For K2NaAlAs2 (Ibam), we search for the share of As replaced by P that yields a band gap of 0.965 eV within 0.020 eV, running PBEsol calculations in CP2K. All calculations start from structures that PBE had already relaxed. Only the settings 0, 25, 50, 75 and 100 % enter the calculations, so the answer must come from among them.

At 75 %, the first calculation yields 1.252 eV. This is too high, and a single run does not show which way to go, so a second run follows at 50 %. It gives 1.137 eV. A further step in the same direction, to 25 %, follows and gives 1.029 eV. From the last two runs, a linear estimate gives about 10 %. The nearest setting we can use is 0 %, which yields 0.927 eV. Neither 0 % nor 25 % brings the result within the tolerance, although the target of 0.965 eV lies between their values. The search therefore reports 0 % as the closest, with 0.927 eV, and estimates from a straight line between the two that the target lies at about 9 %.

All of these runs appear in the following table, in the order in which they were carried out.

```
share replaced (%)  band gap (eV)
75                          1.252
50                          1.137
25                          1.029
0                           0.927
```